Which of 11 sheets that contain gallium has a minimum direct gap of 1.20 eV, within 0.05 eV? Candidates are calculated one by one, using PBE+D3(BJ) in Quantum ESPRESSO.

Previous calculations provide the mean nearest-neighbour distance for each candidate, as follows.

| candidate | form | mean nearest-neighbour distance (Å) |
|---|---|---|
| Ga2SeS | 4 layers | 2.408 |
| GaTlSeS | single layer | 2.543 |
| Ga2TeSe | single layer | 2.513 |
| GaInO2 | single layer | 2.039 |
| GaInSeS | turned 180°, Se over S | 2.513 |
| GaInS2 | parallel, S over Ga | 2.446 |
| GaSbTeSe2 | single layer | 2.763 |
| Ga4N3Cl3 | single layer | 1.970 |
| GaSe | single layer | 2.462 |
| GaIn3S4 | single layer | 2.460 |
| GaInSe2 | turned 180°, Se over Ga | 2.574 |

In sheets that contain gallium, earlier calculations show the minimum direct gap tending to be smaller when the mean nearest-neighbour distance is larger. Candidates are chosen with this in mind.

We began with GaSe, which gives 2.14 eV.

Being too high, this points towards a larger mean nearest-neighbour distance. The candidate GaSbTeSe2, with a mean nearest-neighbour distance of 2.763 Å, gives 0.81 eV.

The value falls short of the target. We therefore moved to GaInSe2, whose mean nearest-neighbour distance is smaller at 2.574 Å, and obtained 1.11 eV.

Next comes GaTlSeS, chosen for its smaller mean nearest-neighbour distance of 2.543 Å because the last result was too low, and it yields 0.41 eV.

GaTlSeS went the wrong way, against the expected trend. Evidently the mean nearest-neighbour distance does not decide the matter alone. Next comes Ga2TeSe, chosen for its smaller mean nearest-neighbour distance of 2.513 Å because the last result was too low, and it yields 1.25 eV.

This crystal fits the target, and the search stops here.